Selecting from crystals that contain tin by band gap

Which of 8 crystals that contain tin has a band gap of 0.999 eV, within 0.040 eV? We calculate the band gap with PW91 in FLEUR MaX-R8.1, one candidate at a time. Structure relaxation precedes these calculations and uses rev-vdW-DF2.

The table gives the known mean atomic mass of each candidate.

\begin{tabular}{lrr}
\hline
candidate & structure & mean atomic mass (u) \\
\hline
Pt2SnSb2Te6 & R3m & 138.0 \\
SnSe & Pnma & 98.8 \\
Sn4Se3S & Pmm2 & 93.0 \\
WSnTe4 & P-6m2 & 135.5 \\
SnBiSbTe4 & R3m & 137.1 \\
SnO & Cmc2\_1 & 67.4 \\
Hg3SnS4 & P4/mmm & 106.1 \\
Ge3SnS4 & Pm & 58.1 \\
\hline
\end{tabular}

The choice follows a trend seen in earlier results for crystals that contain tin. Those with a higher mean atomic mass mostly have a smaller band gap.

1. For SnBiSbTe4, the first candidate, the calculation gives 0.227 eV.
2. The result stays under the target. The next candidate, Sn4Se3S, has a lower mean atomic mass (93.0 u) and gives 0.276 eV.
3. The value is too low. Next comes Ge3SnS4, with a lower mean atomic mass of 58.1 u, and it gives 0.976 eV.

This crystal is the one the search looks for, and the search ends after three runs.